Target: mean nearest-neighbour distance of 1.89 Å, tolerance 0.05 Å. Candidates: 12 crystals of space group Pmc2_1. Method: MACE-MPA-0. Program: MACE. Calculations are made one candidate at a time. Known values of mean atomic mass for all candidates:

| candidate | mean atomic mass (u) |
|---|---|
| PdIrSi2 | 88.70 |
| ZrIr2MoSi2 | 104.63 |
| HfSiO4 | 45.10 |
| Ce2InCoAg | 112.37 |
| HgGeH2O4 | 42.40 |
| NiPt3Si4 | 94.53 |
| CrCoAs2 | 65.19 |
| HgSiH2O4 | 36.84 |
| BiSbTe3 | 142.71 |
| HgSnH2O4 | 48.16 |
| Mg3FeSi2O8 | 22.35 |
| ZrTaSi2 | 82.09 |

The choice is guided by earlier results for crystals of space group Pmc2_1: in these, the mean nearest-neighbour distance is mostly larger where the mean atomic mass is higher.

1. Candidate 1: ZrTaSi2. Calculated mean nearest-neighbour distance: 2.54 Å.
2. The value is too high. HgSiH2O4, with its lower mean atomic mass of 36.84 u, is calculated next and yields 1.43 Å.
3. A straight line through the last two results puts the target at a mean atomic mass of about 55.59 u. Of the remaining candidates, HgSnH2O4 (48.16 u) comes nearest. It gives 1.46 Å.
4. The value is too low. CrCoAs2, with its higher mean atomic mass of 65.19 u, is calculated next and yields 2.38 Å.

The search ends here without a candidate. According to the rule that guided it and the values computed so far, the wanted crystal would have a mean atomic mass from 48.16 u to 65.19 u, and none of the candidates not yet computed lies in that interval. Of the crystals computed, HgSnH2O4 came closest, at 1.46 Å.